This entry searches 11 crystals that contain zinc for a band gap of 1.40 eV, within 0.10 eV. Each candidate is calculated in turn with PW91 in GPAW. The geometries used here come from an earlier relaxation with PBEsol.

The table below gives the known mean atomic mass of every candidate.

| candidate | mean atomic mass (u) |
|---|---|
| Zn3TeSe2 (P3m1) | 80 |
| ZnCdSi2O6 (Cm) | 33 |
| MgZn3O4 (Pm) | 36 |
| Zn3AgSbO6 (R-3c) | 47 |
| MgZnGe2O6 (R3) | 33 |
| ZnHgSeS (P3m1) | 94 |
| SrZn3Cu2 (P6/mmm) | 68 |
| ZnCdC2O6 (R32) | 30 |
| LaZn2 (P6/mmm) | 90 |
| NbZn2Fe (P4/mmm) | 70 |
| CaMn4ZnSe8 (F-43m) | 68 |

The choice is guided by earlier results for crystals that contain zinc. In these, a higher mean atomic mass mostly comes with a smaller band gap.

1. First candidate: Zn3TeSe2, with a band gap of 0.58 eV.
2. The result is below the target. The next candidate should have a lower mean atomic mass. SrZn3Cu2, at 68 u, gives 0.00 eV.
3. SrZn3Cu2 did not behave as the rule of thumb expects. Its result went further from the target. So the mean atomic mass alone does not decide. As the result was below the target, the next candidate needed a lower mean atomic mass. MgZn3O4, with 36 u, gave 1.36 eV.

This crystal is the match. The search took three runs.